## Picking from films with (0001) faces a crystal with the right work function

To find a crystal with a work function of 3.963 eV (within 0.060 eV) among 11 films with (0001) faces, I ran PBE calculations in SIESTA, one candidate after another. Earlier calculations already give us the mean nearest-neighbour distance for every candidate, listed here:

```
candidate      crystal structure                               film  mean nearest-neighbour distance (Å)
AlAg(0001)                     –            10 Å, Al at the surface                               2.8649
In(0001)                    R-3m                             22.7 Å                               3.3463
Ti(0001)                     hcp                             16.2 Å                               2.7990
La3Y(0001)                     –             9 Å, La at the surface                               3.6561
Al(0001)                P6_3/mmc                             11.6 Å                               2.8442
ScCd3(0001)                    –             7 Å, Cd at the surface                               3.0806
TiAg(0001)                     –             9 Å, Ag at the surface                               2.8246
Sc2Se2O(0001)                  –             7 Å, Se at the surface                               2.4251
Ni3S2(0001)                  R32                              9.3 Å                               2.2327
Sn3Br(0001)                    –  12 Å, H-capped, Br at the surface                               2.7059
AgAu(0001)                     –            10 Å, Au at the surface                               2.8649
```

I chose candidates with one trend in mind: in earlier results for films with (0001) faces, those with a larger mean nearest-neighbour distance tend to have a smaller work function.

Sn3Br(0001) was calculated first and gave a work function of 5.686 eV. Being above the target, this pointed towards a larger mean nearest-neighbour distance, so I took In(0001) next, with a mean nearest-neighbour distance of 3.3463 Å, and got 3.633 eV. Going by a straight line through the last two results, the target should lie at a mean nearest-neighbour distance near 3.2434 Å. I chose ScCd3(0001) (3.0806 Å), the closest of those not yet tried, and got 3.529 eV. ScCd3(0001) went the wrong way, contrary to the rule of thumb, which shows that the mean nearest-neighbour distance is not the whole story. Since the result is below the target, I picked AlAg(0001), whose mean nearest-neighbour distance is smaller, at 2.8649 Å. It came out at 3.963 eV. So this is the crystal in question, and the search ended after four runs.